Calculations with PBE+D3(BJ) in SIESTA, one candidate at a time, are to find which of 11 crystals of four elements has a minimum direct gap of 6.24 eV within 0.20 eV.

The following table gives, for each candidate, the mean nearest-neighbour distance obtained in earlier calculations.

```
candidate          mean nearest-neighbour distance (Å)
Bi2IClO2 (Pmn2_1)                                2.510
RbNaCl2O8 (R3m)                                  1.737
Al4BiSbP2 (Pmm2)                                 2.489
Ba2LaSbO6 (C2/m)                                 2.217
MgZnSeS (P3m1)                                   2.422
MgZn3Se2S2 (P3m1)                                2.390
RbPbI2Br (Pmmm)                                  3.252
Li2BeSiO4 (Pc)                                   1.720
MgCdTeS (P3m1)                                   2.558
K2MgH2F2 (I4/mmm)                                2.206
MgHgTeSe (R3m)                                   2.670
```

The choice is guided by earlier results for crystals of four elements, in which the minimum direct gap is mostly smaller where the mean nearest-neighbour distance is larger.

The search starts with Al4BiSbP2, which gives 0.28 eV. This result is too low, so a crystal with a smaller mean nearest-neighbour distance is taken next: Li2BeSiO4, with a mean nearest-neighbour distance of 1.720 Å. It gives 6.37 eV. The crystal sought is thus found, its value meeting the target of 6.24 eV within the tolerance.